A search over the pressure for a target elastic constant C12 of Al2Cu (I4/mcm)

I ask at which pressure the elastic constant C12 of Al2Cu (I4/mcm) reaches 91 GPa, within 1 GPa, and answer this with PBEsol calculations in VASP. Only the settings 0, 1.5, 3 and 6 GPa could be computed, so the answer has to be chosen from among them.

A first calculation at 0 GPa results in 77 GPa. My first result, obtained at one limit of the settings, was below the target. With only one direction left to explore, I ran 1.5 GPa next and obtained 84 GPa. The last two runs, joined by a straight line, put the target at roughly 3.0 GPa. At 3 GPa, the nearest available setting, I find 90 GPa. The result agrees with 91 GPa within the tolerance, which concluded the search. In total I made three runs.